The question was which of 13 films with (11-20) faces had an ionisation energy of 4.0 eV, within 0.1 eV. The ionisation energy was calculated for one candidate at a time with LDA in VASP. All crystals were taken in structures that had already been relaxed with PBE. Values of band gap from earlier calculations were available for all candidates and are given below.

| candidate | crystal structure | film | band gap (eV) |
|---|---|---|---|
| NaAgBrCl(11-20) | R3m | 8.3 Å | 2.25 |
| Cs2RbKI4(11-20) | – | 11 Å, K at the surface | 3.22 |
| Pb3SeS2(11-20) | P-3m1 | 8.6 Å | 1.21 |
| Ge(11-20) | R-3 | 7.5 Å, H-capped | 0.91 |
| NaYO2(11-20) | R-3m | 6.8 Å | 2.63 |
| Cs2RbNaI4(11-20) | – | 11 Å, Na at the surface | 3.13 |
| HgCdSe2(11-20) | P3m1 | 6.6 Å | 1.23 |
| GeSn3(11-20) | P3m1 | 9.1 Å, H-capped | 0.56 |
| HgCdTe2(11-20) | R3m | 9.4 Å | 0.81 |
| HfSiC2(11-20) | R3m | 9.9 Å | 0.72 |
| GaAlSb2(11-20) | R3m | 4.4 Å | 1.11 |
| BeCdTeSe(11-20) | P3m1 | 12.5 Å | 1.39 |
| Al3Ga2SbAs4(11-20) | R3m | 8.3 Å | 0.92 |

For films with (11-20) faces, earlier results indicated that the ionisation energy was mostly higher where the band gap was larger. This rule guided the search.

The search began with NaAgBrCl(11-20), which gave 6.0 eV.

A candidate with a smaller band gap was needed because the result was too high. HfSiC2(11-20), with 0.72 eV, gave 4.0 eV.

As this crystal met the target of 4.0 eV, it was taken as the result of the search.